Which of 13 sodium-doped crystals comes to a change in volume per atom of 1.47 %, within 0.10 %, was determined through successive r2SCAN calculations in the unnamed code, one candidate per run. Earlier calculations give the distance to the site's neighbours for each candidate, as shown below.

```
candidate,crystal structure,defect,mean distance to neighbours (Å)
Cu2ZnSnS4,I-4,"Na-doped, cell of 32 atoms",2.57
KHg2,Imma,"Na-doped, cell of 24 atoms",3.75
SiGe,zinc blende,"Na-doped, cell of 54 atoms",2.77
Ta2O5,C2/c,"Na-doped, cell of 28 atoms",2.25
Sc2C,CdI2 type,"Na-doped, cell of 27 atoms",2.57
WSi2,I4/mmm,"Na-doped, cell of 48 atoms",2.67
InN,wurtzite,"Na-doped, cell of 48 atoms",2.34
Cu2HgSnTe4,I-42m,"Na-doped, cell of 32 atoms",2.93
Ba4Zr3O10,I4/mmm,"Na-doped, cell of 34 atoms",2.92
InCdAgSe3,Cm,"Na-doped, cell of 36 atoms",2.77
Hf2Ti5NbSi8,Pmm2,"Na-doped, cell of 32 atoms",2.96
Mg2ZnO3,P-3m1,"Na-doped, cell of 24 atoms",2.23
InP,wurtzite,"Na-doped, cell of 36 atoms",2.71
```

Among sodium-doped crystals, a larger distance to the site's neighbours has in earlier results mostly gone with a smaller change in volume per atom, which served as a guide in choosing the next candidate. For Na-doped InN, the first crystal calculated, the change in volume per atom is 0.61 %. Too low a value calls for a smaller distance to the site's neighbours, so Na-doped Mg2ZnO3, with 2.23 Å, follows and gives 1.49 %. This crystal is therefore the one that was sought, and the search ended there.